The question addressed here was at which pressure the Fermi velocity of Cu (fcc) would equal 11.402 ×10⁵ m/s to within 0.006 ×10⁵ m/s. It was answered with revPBE calculations in PySCF. The geometries used here were taken from earlier relaxations with PBEsol. The grid of settings comprised 0, 1.5, 3, 4.5 and 6 GPa only.

A first calculation was made at 0 GPa and gave 11.315 ×10⁵ m/s. Since the result from the extreme setting used first was too low, all remaining candidates lay on one side of it. The run with 1.5 GPa followed and yielded 11.345 ×10⁵ m/s.

A linear estimate from the last two runs placed the target near 4.3 GPa, so the next run was made at 4.5 GPa, the closest available setting. It gave 11.403 ×10⁵ m/s. This lay close enough to the target of 11.402 ×10⁵ m/s, and the search stopped after three runs.